**Selecting one of the crystals of space group Pc by its minimum direct gap**

Our task is to find, among 8 crystals of space group Pc, a crystal whose minimum direct gap equals 1.658 eV within 0.080 eV. Calculations with r2SCAN in the unnamed code are carried out for one candidate at a time.

For each candidate, the volume per atom has already been calculated. The table gives these values.

```
candidate	volume per atom (Å³)
TaBiP4O10	14.8
Mg2SiGeN4	11.2
TaAsP4O10	14.4
LuTaO4	12.1
ZrSnO4	11.8
ZrTiO4	11.0
TaSbP4O10	14.6
TaAlO4	9.7
```

Since earlier results for crystals of space group Pc show that a larger volume per atom mostly accompanies a smaller minimum direct gap, we let the volume per atom guide the choice. The first candidate is TaSbP4O10. Its minimum direct gap comes out as 2.069 eV. This is too high, so a crystal with a larger volume per atom is taken next: TaBiP4O10, with a volume per atom of 14.8 Å³. It gives 1.657 eV. This meets the requirement, and the search is complete after two runs.